Among 12 films that contain aluminium, I'm looking for one whose work function comes to 4.21 eV, within 0.03 eV. Method: PBEsol in GPAW 26.7.0, one candidate per run.

We already have the mean nearest-neighbour distance for all candidates from earlier calculations:

```
candidate,crystal structure,film,mean nearest-neighbour distance (Å)
Al4Co3Ru(110),P4/mmm,4.1 Å,2.45
Al2CoAg(110),P4mm,9.0 Å,2.47
TiAl6Ni(010),C2/m,5.9 Å,2.57
AlFeF5(100),Immm,5.4 Å,1.82
Ti2Al3Co(110),P4mm,6.1 Å,2.54
Al3Ni2Pt(010),Cmmm,18.5 Å,2.50
AlCo2Ir(010),Immm,6.1 Å,2.43
Al3Sn(100),I4/mmm,10.6 Å,2.95
Al3CoNi2(10-10),P-3m1,14.0 Å,2.42
AlGa2Bi3(100),I-4m2,6.7 Å,2.74
LaAl2Pd2(100),P4/nmm,4.4 Å,2.57
Al3Ru2(110),I4/mmm,6.5 Å,2.53
```

Among films that contain aluminium, a larger mean nearest-neighbour distance has mostly gone with a smaller work function in earlier results, so the search uses that as a guide.

1. Candidate 1 is Al2CoAg(110), with a work function of 4.57 eV.
2. That's too high, so next is a crystal with a larger mean nearest-neighbour distance: AlGa2Bi3(100), at 2.74 Å. It gives 4.43 eV.
3. Too high. Going to a larger mean nearest-neighbour distance, I picked Al3Sn(100) (2.95 Å), which gives 4.19 eV.

This crystal fits the target of 4.21 eV. The search ends here.